A search among crystals of space group I-4m2 that contain arsenic for a given maximum zone-centre phonon frequency without LO shift

A maximum zone-centre phonon frequency without LO shift of 328.87 cm⁻¹, within 10.00 cm⁻¹, is sought among 11 crystals of space group I-4m2 that contain arsenic, calculating the candidates one by one with PBEsol in VASP.

Earlier calculations supply the bulk modulus of the candidates, which the table below collects.

```
candidate   bulk modulus (GPa)
Ga2CuAsS2                   79
Ga2InSbAs2                  58
AlIn2Sb2As                  50
In5SbAs2P2                  56
Al2InSb2As                  55
Ga3As2N                     90
In3As2N                     72
Al3As2N                     95
Al2BSbAs2                   76
AlB2AsP2                   124
Al3Ga2As4P                  74
```

In crystals of space group I-4m2 that contain arsenic, as earlier results show, the maximum zone-centre phonon frequency without LO shift mostly rises with the bulk modulus, being higher where the bulk modulus is higher, and the choice follows this.

For AlIn2Sb2As, the first candidate, the maximum zone-centre phonon frequency without LO shift comes out as 315.67 cm⁻¹.

This result is too low, so a crystal with a higher bulk modulus is taken next: Al2InSb2As, with a bulk modulus of 55 GPa. It gives 330.88 cm⁻¹.

This is the crystal in question, and no further candidates need be examined.